### Finding the pressure that gives Ag2I3 (R-3c) a set density of states near the Fermi level

At which pressure does Ag2I3 (R-3c) reach a density of states near the Fermi level of 0.90 states/eV per atom, within 0.01 states/eV per atom? rSCAN calculations in VASP answer this. All structures had been relaxed with r2SCAN first. Runs are possible only at 0, 1.5, 3 and 4.5 GPa.

The first run, at 1.5 GPa, gives 1.01 states/eV per atom.

Too high, and one run shows no direction, so a second run follows at 4.5 GPa: 0.90 states/eV per atom. This is within the tolerance of the target, so the search ends.